## Finding the strain along [001] under uniaxial stress that gives ZrHfSe2S2 (Cm) a chosen density

At which strain along [001] under uniaxial stress does the density of ZrHfSe2S2 (Cm) come to 5.896 g/cm³, within 0.004 g/cm³? Calculations with PBE+D3(BJ) in VASP give the answer. Calculations are available only at the following settings: 0, +0.75, +1.5 and +2.25 %.

At 0 %, the first run gives 5.924 g/cm³. Given that the value is too high and that stretching a crystal usually lowers its density, the appropriate next setting is +1.5 %. It yields 5.867 g/cm³.

The last two runs, joined by a straight line, point to about +0.74 %. The nearest available setting is +0.75 %. It gives 5.895 g/cm³. This is within tolerance: 5.895 g/cm³ at +0.75 %. The search took three runs.